I tried to determine the share of Zn replaced by Hg at which ZnTe (zinc blende) reaches a lattice parameter a of 6.058 Å, allowing a deviation of 0.020 Å. All runs were done with PBEsol in Quantum ESPRESSO. Runs were possible only at 0, 25, 50, 75 and 100 %, so I had to choose from these values.

My first run, at 100 %, gave 6.526 Å.
Since I had started at one end of the range and the result was too high, I could only move in one direction. I chose 75 % next, and it gave 6.411 Å.
The last step went the right way but not far enough, so I went further on to 25 %. This gave 6.180 Å.
That step was in the right direction, though not large enough, so I kept going to 0 %. There I got 6.071 Å.
The result is within the tolerance, which ended the search after four runs.